Using PET-OMAD-S in UPET, we will search for the biaxial strain in the (10-10) plane at which the in-plane stress of TaMoN2 (P-3m1) comes to 5.6 GPa, allowing a deviation of 1.0 GPa. You cannot pick any value you like here. Runs are possible at -1.6, -0.8, +0.8 and +1.6 %, and at no other settings.

To begin, a run at +1.6 % yields 10.9 GPa.

So far the value is too high. Since more stretching needs more tensile stress, the next setting should lie on the side this points to, so we try +0.8 %. It gives 5.4 GPa.

Here the result matches the target of 5.6 GPa within the tolerance, and the search ends.